### Picking one of the films that contain hafnium by its density of states near the Fermi level

The search covers 12 films that contain hafnium, looking for a density of states near the Fermi level of 0.749 states/eV per atom within 0.030 states/eV per atom. I calculated the density of states near the Fermi level for one candidate at a time, with PBEsol in GPAW. We already have the mean nearest-neighbour distance of each candidate from previous calculations. They are:

| candidate | crystal structure | film | mean nearest-neighbour distance (Å) |
|---|---|---|---|
| HfNi2Si2(100) | I4/mmm | 5.6 Å | 2.3259 |
| HfWC(11-20) | P3m1 | 7.7 Å | 2.1004 |
| Hf3Nb2C5(001) | – | 12 Å, Nb at the surface | 2.1771 |
| HfTiSi2(010) | Pmc2_1 | 5.1 Å | 2.5027 |
| HfNb2MoC4(010) | C2/m | 4.7 Å | 2.1271 |
| ZrHf2C3(001) | Immm | 9.8 Å | 2.2240 |
| HfNiSi4(11-20) | R-3m | 3.7 Å | 2.3220 |
| HfNb2B6(11-20) | – | 9 Å, Hf at the surface | 1.9769 |
| HfTiC2(110) | P4/mmm | 4.5 Å | 2.1312 |
| HfTaC2(110) | P4/mmm | 6.8 Å | 2.2073 |
| HfWTe8(100) | P422 | 19.4 Å | 2.8334 |
| Hf3Si2(100) | P4/mbm | 10.5 Å | 2.6010 |

The choice is guided by earlier results for films that contain hafnium: in those, a larger mean nearest-neighbour distance mostly came with a higher density of states near the Fermi level.

1. The first candidate is HfTaC2(110), and its density of states near the Fermi level comes out at 0.265 states/eV per atom.
2. Too low, so the next choice is a crystal whose mean nearest-neighbour distance is larger. That is Hf3Si2(100), at 2.6010 Å, and it comes out at 0.866 states/eV per atom.
3. From a linear estimate based on the last two results, a mean nearest-neighbour distance of about 2.5244 Å is needed. Among the remaining crystals HfTiSi2(010), at 2.5027 Å, is nearest to that. It gives 1.065 states/eV per atom.
4. Against expectation, the result for HfTiSi2(010) is further from the target. The mean nearest-neighbour distance is evidently not the whole story, so the search continues. We are above the target, so the next crystal should have a smaller mean nearest-neighbour distance. ZrHf2C3(001) fits, with 2.2240 Å, and gives 0.331 states/eV per atom.
5. Drawing a straight line through the last two points, the target should lie near a mean nearest-neighbour distance of 2.3827 Å. The closest remaining candidate is HfNi2Si2(100) at 2.3259 Å, which gives 0.751 states/eV per atom.

This is close enough to the target of 0.749 states/eV per atom, so the search ends here, after five runs.